### Search for a target electron affinity among films with (100) faces

We search 11 films with (100) faces for an electron affinity of 1.1 eV, allowing a tolerance of 0.1 eV. Each candidate is treated individually with the unnamed plane-wave code at the HSE06 level. The crystal structures entering these calculations had been optimized with r2SCAN. For each candidate, the band gap has been determined in earlier calculations. These values are collected below.

| candidate | crystal structure | film | band gap (eV) |
|---|---|---|---|
| CuSbS2(100) | Pnma | 12.0 Å | 0.94 |
| KLaTiO4(100) | P4/nmm | 9.5 Å | 4.18 |
| MgGa2SiN4(100) | I-42m | 9.1 Å | 0.99 |
| ZrTiO4(100) | Pmma | 5.8 Å | 3.80 |
| IrSnSe(100) | P2_1/c | 11.8 Å | 0.51 |
| Sc2GaN3(100) | Cmc2_1 | 5.4 Å | 1.89 |
| RhP2(100) | P2_1/c | 10.6 Å | 0.32 |
| GaIn4Sb5(100) | I-4m2 | 9.3 Å | 1.17 |
| Sr2Ca2BiSbO(100) | I4mm | 4.8 Å | 0.96 |
| HfGeSe(100) | P4/nmm | 7.4 Å | 0.17 |
| BeAg2SnSe4(100) | I-4 | 5.9 Å | 0.38 |

Earlier results for films with (100) faces show that those with a larger band gap mostly have a smaller electron affinity. This tendency guides the choice of candidates. For the first candidate, IrSnSe(100), the calculation yields 3.8 eV. The value lies above the target. The next candidate, ZrTiO4(100), has a larger band gap of 3.80 eV and gives 3.6 eV. The result being too high, the search proceeds to KLaTiO4(100), whose band gap of 4.18 eV is larger. It returns 1.1 eV. This crystal is therefore the one sought, and the search ends after three runs.